This record addresses the following question: at which biaxial strain in the (100) plane does the volume per atom of Ca2FeSbO6 (P2_1/m) reach 12.77 Å³, within 0.03 Å³? The answer is determined by calculations with MACE-MPA-0 in MACE. Calculations are available only at the following settings: 0, +1.5, +3 and +4.5 %.

At 0 %, the initial calculation yields 12.12 Å³. As stretching a crystal usually gives it more volume, and the value obtained so far was too low, the search continued with +3 %. The result was 12.56 Å³. A straight line through the last two runs reaches the target at about +4.4 %. The nearest available setting is +4.5 %, which gives 12.78 Å³. This value lies within the tolerance of the target, and the search stops after three runs.